At which biaxial strain in the (0001) plane does the mean nearest-neighbour distance of MoSe2 (P6_3/mmc) reach 2.5188 Å, to within 0.0010 Å? We answer this with PET-MAD-S 1.6+D3(BJ) calculations in UPET. We can run the calculations at -1.6, -0.8, 0, +0.8 and +1.6 %, and at no other settings.

The first run, at +0.8 %, gives 2.5306 Å.

The value so far is too high. Since stretching a crystal usually moves its atoms apart, the next run uses -0.8 %, which gives 2.5187 Å. The result lies within the tolerance, and the search is done after two runs.